### Volume per atom of Ni2Pd2SiGe3 (Pm) as a function of biaxial strain in the (001) plane

At what biaxial strain in the (001) plane does the volume per atom of Ni2Pd2SiGe3 (Pm) equal 14.42 Å³ to within 0.02 Å³? This is determined by PBEsol calculations in VASP. The set of permitted settings is restricted to 0, +1, +2 and +3 %.

Run 1: at 0 %, result 14.19 Å³. The setting +2 % is chosen next, since the value so far is too low and stretching a crystal usually gives it more volume. The calculation at +2 % gives 14.41 Å³. The deviation from 14.42 Å³ is within the tolerance. The search is complete after two runs.